Here the volume per atom of Si3Ge (P3m1) should come out at 20.75 Å³, within 0.09 Å³. The unknown is the biaxial strain in the (0001) plane. We search for it with PBE runs in VASP. Only a fixed set of settings is allowed: -2.4, -1.2, 0, +1.2 and +2.4 %.

The first run is at 0 %. It gives 21.17 Å³. The result so far is too high. Physics gives a guide here: stretching a crystal usually gives it more volume. Following it, we choose −2.4 % and obtain 20.32 Å³.

From the last two runs, a linear estimate gives roughly −1.2 %. The closest setting we can use is −1.2 %. There the value is 20.74 Å³. This meets the target of 20.75 Å³. We stop here.

The table below lists every run described above, in the order in which they were made.

| strain (%) | volume per atom (Å³) |
|---|---|
| 0 | 21.17 |
| −2.4 | 20.32 |
| −1.2 | 20.74 |